Task: find the strain along [001] under uniaxial stress at which Cs2PbO3 (Cmc2_1) has a minimum direct gap of 1.452 eV (tolerance 0.007 eV). Method: PBE, in GPAW. Restriction: the setting is limited to -1, 0, +1 and +2 %.

Starting at 0 %: 1.502 eV.

The result exceeds the target. To find the direction, a second run is made at +1 %, giving 1.454 eV. That meets the target of 1.452 eV within the tolerance, so no further run is needed.